Candidate by candidate, SevenNet-0 calculations in SevenNet 0.13.0 test 11 phosphorus-doped crystals for a substitution energy within 0.30 eV of 4.43 eV. Earlier calculations already give the change in volume per atom of each candidate, listed below.

| candidate | crystal structure | defect | change in volume (%) |
|---|---|---|---|
| Mg2ZnO3 | I4/mmm | P-doped, cell of 30 atoms | 4.3 |
| Na2PdC2 | P-3m1 | P-doped, cell of 30 atoms | 3.9 |
| Al4C3 | R-3m | P-doped, +1.5% biaxial strain in the (0001) plane, cell of 28 atoms | 2.3 |
| Cd2SnO4 | Imma | P-doped, cell of 28 atoms | 3.4 |
| Si3GeSn2 | Imm2 | P-doped, cell of 30 atoms | 0.3 |
| YScTa2O8 | P2 | P-doped, cell of 24 atoms | 4.3 |
| Si5GeC4 | Cm | P-doped, cell of 30 atoms | -0.1 |
| Ba2ZrHfO6 | P4/mmm | P-doped, cell of 30 atoms | 4.6 |
| SnGeSiC | R3m | P-doped, cell of 28 atoms | 3.8 |
| BaSrTi2O6 | R3m | P-doped, cell of 30 atoms | 5.8 |
| CsHSO4 | P2_1/c | P-doped, cell of 28 atoms | 6.3 |

Among phosphorus-doped crystals, a larger change in volume per atom mostly goes with a higher substitution energy, according to earlier results. The search uses this to pick its next candidate.

The search starts with P-doped Cd2SnO4. Its substitution energy is 4.09 eV. The result falls short. The next candidate, P-doped SnGeSiC, has a larger change in volume per atom of 3.8 % and yields -1.23 eV. The value for P-doped SnGeSiC moves the wrong way. Other factors besides the change in volume per atom are at work, so we keep searching. Since the value lies below the target, we choose P-doped CsHSO4 for its larger change in volume per atom, 6.3 %. Its result is 4.47 eV. This is the crystal the search is after, found after three runs.